Suppose we need the minimum direct gap of ZnSe (wurtzite) to be 3.213 eV, to within 0.040 eV. At which thickness of a film with (10-10) faces does that happen? Calculations with HSE06@PBE in GPAW 26.7.0 can tell us. These calculations start from structures that had already been relaxed with PBE. In this tutorial, the only settings we can run are 3.5, 7, 10.5 and 14 Å.

The first calculation, at 14 Å, gives 2.474 eV. With the first run at the end of the range and its value too low, the settings on one side are all that is left. The run with 7 Å gives 2.751 eV. That moved toward the target but fell short. The next run is at 3.5 Å, further along, and gives 3.192 eV. This result is close enough to the target of 3.213 eV, and the search stops here after three runs.